To find the pressure at which the lattice parameter c of PI3 (R-3) comes to 20.97 Å (within 0.20 Å), I ran CHGNet 0.3.0+D3(BJ) calculations in the chgnet package. As for the grid, it covers 0, 2, 4 and 8 GPa and nothing in between, since no other settings could be run.

I began at 2 GPa and got 19.71 Å. So far the result is too low, and pressure usually shortens the lattice parameters. That points to 0 GPa, and running it gave 20.89 Å. With that, the target is met within tolerance and no further runs are needed.